### Matching a wanted elastic constant C33 within a set of crystals of space group P4mm that contain phosphorus

This brief records a search among 10 crystals of space group P4mm that contain phosphorus for an elastic constant C33 of 92 GPa (tolerance 10 GPa). Each candidate is calculated in turn with UPET 0.3.1 at the PET-OMat-S level.

The table below lists the volume per atom of each candidate, taken from previous calculations.

\begin{tabular}{lr}
\hline
candidate & volume per atom (Å³) \\
\hline
Ru4AsP & 14.34 \\
Ba2Pd4Sb3P & 24.99 \\
NbCrW2AsP & 15.12 \\
Ba2Pd4Bi3P & 26.29 \\
CsTi2PC & 25.05 \\
Ru4SbP & 15.53 \\
Sr2SnBiP2 & 30.19 \\
Ba2Pd4As3P & 22.37 \\
RbTi2PC & 23.70 \\
Fe2Cu2AsP & 12.49 \\
\hline
\end{tabular}

Earlier results for crystals of space group P4mm that contain phosphorus show that those with a larger volume per atom mostly have a lower elastic constant C33. This relation guides the choice of the next candidate.

The search starts with Ru4AsP, and the result is 493 GPa.

The value lies above the target. Moving to a larger volume per atom, the next choice is Sr2SnBiP2 (volume per atom: 30.19 Å³), with the result 92 GPa.

This is the crystal that was sought, and the search ends here.